Using PET-OMAD-S in UPET, we calculate the maximum zone-centre phonon frequency without LO shift of 11 crystals of space group P3m1 one at a time until one reaches 230.2 cm⁻¹, within 20.0 cm⁻¹. What we know beforehand is the mean atomic mass of every candidate, listed here:

| candidate | mean atomic mass (u) |
|---|---|
| Al4Ga2As3N3 | 42.85 |
| GaInBAs3 | 70.02 |
| AlWN2 | 59.71 |
| In3B3AsP5 | 50.56 |
| AlGaBiAs | 95.15 |
| InAlSb2 | 96.33 |
| GaIn2SbP2 | 80.51 |
| Al2AsP | 39.96 |
| HgPd5 | 122.12 |
| Ga2In3AsN6 | 53.57 |
| TiTa2MoC2 | 88.29 |

Since earlier results for crystals of space group P3m1 show that a higher mean atomic mass mostly comes with a lower maximum zone-centre phonon frequency without LO shift, we choose the next candidate with this in mind. For the first candidate, Ga2In3AsN6, the calculation gives 670.5 cm⁻¹. That is too high, so the next candidate should have a higher mean atomic mass: AlGaBiAs, with 95.15 u, which gives 337.0 cm⁻¹. The value is too high. A higher mean atomic mass should help, so we take InAlSb2, whose mean atomic mass is 96.33 u, and obtain 295.6 cm⁻¹. The result is too high, so we pick HgPd5, which has a higher mean atomic mass of 122.12 u. Its calculation gives 227.9 cm⁻¹. We have therefore found the crystal in question and can stop here.